### Screening crystals that contain silicon for a target Fermi velocity

This entry searches 8 crystals that contain silicon for one with a Fermi velocity of 2.02 ×10⁵ m/s, within 0.40 ×10⁵ m/s. Each candidate is calculated in turn with revPBE in PySCF. The structures used here come from an earlier relaxation with PBEsol.

For every candidate, the mean atomic mass is known in advance. Here it is:

| candidate | structure | mean atomic mass (u) |
|---|---|---|
| SiGe | NiAs type | 50 |
| CoSiGe | half-Heusler | 53 |
| SiGe | I-4m2 | 50 |
| CoNiSi | half-Heusler | 49 |
| CoMoSi | half-Heusler | 61 |
| SiC | WC type | 20 |
| HfCoSi | half-Heusler | 89 |
| TaSi2 | I4/mmm | 79 |

As a guide, earlier results show that crystals that contain silicon with a higher mean atomic mass mostly have a lower Fermi velocity.

First up is SiC, with a result of 10.84 ×10⁵ m/s.

That is too high, so the next candidate has a higher mean atomic mass: CoMoSi, with 61 u. It gives 1.91 ×10⁵ m/s.

That is close enough to 2.02 ×10⁵ m/s, which makes this the crystal the search was after.